Suppose we need the density of C (diamond) to be 3.359 g/cm³, within 0.007 g/cm³. Calculations with PBE in SIESTA tell us which strain along [111] under uniaxial stress achieves this. Calculations are available only at the following settings: -2.4, -1.2, 0, +1.2 and +2.4 %.

The search opens with a run at 0 %, which gives 3.436 g/cm³.

With the result too high, we can rely on a simple physical fact: stretching a crystal usually lowers its density. The setting that this suggests next is +2.4 %, and it gives 3.362 g/cm³. This is close enough to 3.359 g/cm³ to end the search, which took two runs in total.